### Tuning the volume per atom of Si2Ge3Sn (P3m1) by strain along [0001] under uniaxial stress

For Si2Ge3Sn (P3m1), the strain along [0001] under uniaxial stress is varied until the volume per atom comes to 22.97 Å³ within 0.01 Å³. Method: LDA, program: GPAW. The available settings are limited to -1, -0.5, 0, +0.5 and +1 %.

Run 1, at 0 %: 23.04 Å³. Because stretching a crystal usually gives it more volume, and the value obtained so far is too high, the search was moved to -1 %. This run gave 22.90 Å³. By a straight line through the two latest results, the target lies at about -0.50 %. The run at -0.5 %, nearest to it, gives 22.97 Å³. This falls within the tolerance, so no further settings were tried.